This page records a search among 13 crystals that contain phosphorus for a Debye temperature of 237.88 K (tolerance 7.00 K). Calculations were done one by one with MACE-MPA-0 in MACE. Earlier calculations already give the volume per atom for all candidates. Here they are:

```
candidate	volume per atom (Å³)
Al2GaIn2P5 (Cm)	22.988
Mg3BiAs2P (P-6m2)	29.839
Cd2GeSnAsP3 (Pc)	25.821
Al5As4P (Imm2)	22.803
ZrHfCoP (Pm)	16.286
Al4P3N (Amm2)	17.793
SrCo2AsP (P4/mmm)	17.474
In6As5P (Pm)	29.147
In4As3P (Pm)	28.870
LiCdPO4 (I-4)	13.816
Al3In3As4P2 (C222)	25.308
Al4Sb2AsP (I-4)	25.398
AlIn2AsP2 (I-4m2)	25.319
```

Earlier results for crystals that contain phosphorus show that those with a larger volume per atom mostly have a lower Debye temperature. I used this to guide the choice.

The search starts at Al4Sb2AsP, whose Debye temperature is 332.10 K. That is too high, so next is a crystal with a larger volume per atom: Mg3BiAs2P, with 29.839 Å³. It gives 179.59 K. From a linear estimate over the last two runs, the volume per atom should be about 28.142 Å³. The closest remaining candidate is In4As3P at 28.870 Å³, which gives 234.04 K. This crystal fits the target within the tolerance, and I stopped the search after three runs.